Goal: find the pressure at which LaCo5 (P6/mmm) has a density of 8.92 g/cm³, give or take 0.03 g/cm³. Method: MACE-MPA-0 in MACE. The runs are limited to the following settings: 0, 3, 6, 9 and 12 GPa.

Run 1 at 0 GPa comes out at 8.22 g/cm³. The value so far is too low. Since pressure raises the density, the next run goes to 6 GPa, which gives 8.60 g/cm³. Drawing a straight line through the last two results puts the target near 11.1 GPa. I ran the nearest setting, 12 GPa, and got 8.90 g/cm³. This one is inside the tolerance, and the search ends with three runs.